Using GPAW with LDA, we search for the biaxial strain in the (001) plane giving Al3Ni (Pmmm) a strain normal to the plane of -1.29 %, within 0.30 %. Any run has to use one of -1.6, -0.8, +0.8 and +1.6 %.

First, at +1.6 %: -2.69 %. So far the result is too low. Given that a crystal that is stretched in a plane usually gets thinner across it, -0.8 % is the natural next step, and it gives 1.17 %. The linear estimate from the last two runs is about +0.73 %. At +0.8 %, the nearest setting available, the result is -1.22 %. Since this falls within the tolerance, no further run is needed.